Looking for the right entropy at 298 K among crystals that contain scandium

We are looking for a crystal with an entropy at 298 K of 17.8 J/(K·mol of atoms), within 1.0 J/(K·mol of atoms), among 14 crystals that contain scandium. The entropy at 298 K of each candidate is calculated with PBEsol in Quantum ESPRESSO, one by one. The volume per atom of every candidate is known from previous calculations. Here they are:

<table>
<tr><th>candidate</th><th>structure</th><th>volume per atom (Å³)</th></tr>
<tr><td>Sc3AlC</td><td>Pm-3m</td><td>17.81</td></tr>
<tr><td>ScAu2</td><td>I4/mmm</td><td>17.79</td></tr>
<tr><td>ScInCu2</td><td>Heusler</td><td>15.69</td></tr>
<tr><td>ScH2</td><td>fluorite</td><td>8.79</td></tr>
<tr><td>ScAs</td><td>rock salt</td><td>19.82</td></tr>
<tr><td>ScAuSn</td><td>half-Heusler</td><td>21.99</td></tr>
<tr><td>ScAl3N4</td><td>Pm-3m</td><td>9.18</td></tr>
<tr><td>ScGaCu2</td><td>Heusler</td><td>14.10</td></tr>
<tr><td>ScAlCu2</td><td>Heusler</td><td>14.32</td></tr>
<tr><td>ScRh3</td><td>Cu3Au type</td><td>14.51</td></tr>
<tr><td>ScSb</td><td>rock salt</td><td>24.42</td></tr>
<tr><td>LiScPd2</td><td>P4/mmm</td><td>15.11</td></tr>
<tr><td>Sc2ZrB6</td><td>R-3m</td><td>9.91</td></tr>
<tr><td>YScCu2</td><td>Heusler</td><td>18.25</td></tr>
</table>

The choice is guided by a pattern seen earlier in crystals that contain scandium. Those whose volume per atom is larger mostly have a higher entropy at 298 K.

YScCu2 goes first, and its entropy at 298 K comes out at 41.0 J/(K·mol of atoms).

The result is above the target, so we turn to a crystal with a smaller volume per atom, namely ScH2 (8.79 Å³), which gives 9.3 J/(K·mol of atoms).

A straight line through the last two results puts the target at a volume per atom of about 11.33 Å³. Of the crystals left, Sc2ZrB6 comes closest, at 9.91 Å³, and it gives 11.2 J/(K·mol of atoms).

On a straight line through the last two results, the target falls at a volume per atom of about 13.80 Å³. So we try ScGaCu2, the closest one left at 14.10 Å³, and get 35.2 J/(K·mol of atoms).

Here the search runs out of options. The results and the rule behind the search agree that the volume per atom should lie between 9.91 Å³ and 14.10 Å³, and no candidate we have not yet tried comes within those bounds. For comparison, Sc2ZrB6 got closest, at 11.2 J/(K·mol of atoms).